We looked among 9 crystals of space group Fmm2 for one whose density came to 8.78 g/cm³, within 0.40 g/cm³, calculating one candidate after another with PBE in VASP. For each candidate, the mean atomic mass was known beforehand:

| candidate | mean atomic mass (u) |
|---|---|
| Cs2Au2I3Cl3 | 115 |
| NbTl3Se2S2 | 116 |
| Zn2Hg2TeSe3 | 112 |
| TaW2Mo2 | 148 |
| Nb2W4Mo | 145 |
| Ba2Ir2N3F3 | 76 |
| Si4Ge3Sn | 56 |
| CdRh2Ge3 | 89 |
| Li2Ag2Sn2SbAs3 | 81 |

This rule held for crystals of space group Fmm2 in earlier results: those with a higher mean atomic mass mostly had a higher density. It shaped the order of the search.

The calculation for Si4Ge3Sn, the first candidate, gave 4.01 g/cm³.

The result fell short, so a crystal with a higher mean atomic mass came next. CdRh2Ge3, at 89 u, gave 8.70 g/cm³.

That was close enough to 8.78 g/cm³, so this crystal was the one the search had been looking for. It took two runs.